A wanted minimum direct gap among crystals of space group I-4 that contain sulfur: search notes

Target: a minimum direct gap of 2.3 eV (tolerance 0.1 eV) among 8 crystals of space group I-4 that contain sulfur. I run HLE17 in VASP on one candidate after another. I did not relax the structures with the method used for these numbers. They were relaxed with r2SCAN first. Known mean atomic mass of each candidate:

```json
[
  {"candidate": "GaInAg2S4", "mean atomic mass (u)": 66},
  {"candidate": "Li2GaInS4", "mean atomic mass (u)": 41},
  {"candidate": "Na2GaInS4", "mean atomic mass (u)": 45},
  {"candidate": "K2GaInS4", "mean atomic mass (u)": 49},
  {"candidate": "Al2CuAuS4", "mean atomic mass (u)": 55},
  {"candidate": "GaInAu2S4", "mean atomic mass (u)": 88},
  {"candidate": "In2CuAuS4", "mean atomic mass (u)": 77},
  {"candidate": "Ga2CuAuS4", "mean atomic mass (u)": 66}
]
```

Among crystals of space group I-4 that contain sulfur, a higher mean atomic mass has mostly gone with a smaller minimum direct gap in earlier results, so I let the mean atomic mass guide my choice.

For GaInAg2S4, the first candidate, the minimum direct gap is 1.7 eV.

Since the value is too low, I pick Al2CuAuS4, whose mean atomic mass is lower at 55 u. Result: 2.3 eV.

That is the one. I stop here.